# Selecting from crystals of space group R-3c by Debye temperature

The question here is which of the 8 crystals of space group R-3c comes to a Debye temperature of 566 K, to within 30 K. Calculations are done one candidate at a time, with PET-MAD-S 1.6 in UPET. The mean atomic mass of each candidate is already known and is listed below.

| candidate | mean atomic mass (u) |
|---|---|
| Al2S3 | 30 |
| MgSiO3 | 20 |
| SeO3 | 32 |
| WO3 | 58 |
| Al2Te3 | 87 |
| TeO3 | 44 |
| Al2O3 | 20 |
| SO3 | 20 |

The choice was guided by earlier results for crystals of space group R-3c: where the mean atomic mass is higher, the Debye temperature is mostly lower. The first candidate is Al2Te3, with a Debye temperature of 224 K. Too low. Moving to a lower mean atomic mass, the search takes WO3, at 58 u, which returns 387 K. Draw a straight line through the last two results. It reaches the target near a mean atomic mass of 26 u. The closest remaining candidate is Al2S3 (30 u), and it gives 571 K. This crystal is therefore the one sought, and the search ends here.